### Si3Ge4Sn (Amm2): the pressure for a given mean nearest-neighbour distance

The task is to find the pressure at which Si3Ge4Sn (Amm2) has a mean nearest-neighbour distance of 2.46 Å, within 0.01 Å. The calculations use PBE in GPAW. Runs are possible only at 0, 1, 2, 3 and 4 GPa.

The search starts at 2 GPa. The result is 2.43 Å.

So far the value is too low. It is known that pressure usually brings the atoms closer together. This points to 1 GPa as the next setting. The result is 2.44 Å.

A linear estimate from the last two runs puts the target at about −1.0 GPa. The closest setting on offer is 0 GPa. It gives 2.46 Å.

This is within the tolerance. The search ends.

Below is every run from this search, earliest first.

```
pressure (GPa)  mean nearest-neighbour distance (Å)
2                                              2.43
1                                              2.44
0                                              2.46
```